At which share of Ti replaced by Si does the lattice parameter a of TiO2 (I4_1/amd) come to 3.6321 Å, within 0.0100 Å? Calculations with PW91 in SIESTA 5.4.2 answer this. The data set covers 0, 25, 50, 75 and 100 % and no intermediate settings.

Starting at 100 % gives a value of 3.5349 Å. With the first run at an extreme setting and a result below the target, there is no room to go further out. The search continues with 75 % and obtains 3.6086 Å. Moving the same way, only further, the next run is at 25 % and gives 3.7333 Å. The runs at 25 % and 75 % enclose the target. At 50 %, between them, the result is 3.6368 Å. That result is close enough to 3.6321 Å, and the search stops after four runs.